The question is at which biaxial strain in the (001) plane the volume per atom of Mg6Te5Se (Cmmm) reaches 25.19 Å³, to within 0.04 Å³. Calculations with VASP at the PBEsol level are used to answer it. Calculations are, however, available only at 0, +0.8, +1.6 and +2.4 %, so the answer must be drawn from these settings alone.

Starting at 0 %, one obtains 24.89 Å³. +0.8 % is the setting taken next. The reasoning is straightforward: the value is at present too low, and stretching a crystal usually gives it more volume. At +0.8 % the calculation gives 25.18 Å³. The target of 25.19 Å³ is thereby met to within the tolerance, and the search stops here.